### A search among crystals of space group Imm2 that contain phosphorus for a given minimum optical phonon frequency

We want to find, among 11 crystals of space group Imm2 that contain phosphorus, one whose minimum optical phonon frequency is 31.59 cm⁻¹ to within 2.00 cm⁻¹. Each candidate is calculated in turn with GFN1-xTB in tblite 0.8.0.

Below, each candidate is shown with its mean atomic mass, known beforehand.

```
candidate    mean atomic mass (u)
In7As2P5                     79.2
Al3Ga2As4P                   55.1
In7P6N                       71.7
In3As2P                      87.5
B5SbP4                       30.0
Al2Ga2InP5                   46.3
Al7As2P3N2                   32.8
Ga2In3As2P3                  72.7
Al2GaAsP2                    43.4
Al5SbP4                      38.1
Al3GaInP5                    42.0
```

For crystals of space group Imm2 that contain phosphorus, earlier results suggest that the mean atomic mass and the minimum optical phonon frequency mostly move in opposite directions, so those with a higher mean atomic mass tend to have a lower minimum optical phonon frequency. This guides the choice. The search begins with In7As2P5, at 21.26 cm⁻¹. Because the result is too low, we choose In7P6N next, whose mean atomic mass of 71.7 u is lower. Its value is 38.37 cm⁻¹. The linear estimate from the last two results is a mean atomic mass of about 74.7 u, so we take Ga2In3As2P3, whose mean atomic mass of 72.7 u is nearest among those left. It gives 35.30 cm⁻¹. The search ends here without a match. Going by the results so far and the rule that guided the search, the crystal we are after should have a mean atomic mass between 72.7 u and 79.2 u, but none of the candidates we have not yet tried falls in that range. The closest result came from Ga2In3As2P3, at 35.30 cm⁻¹.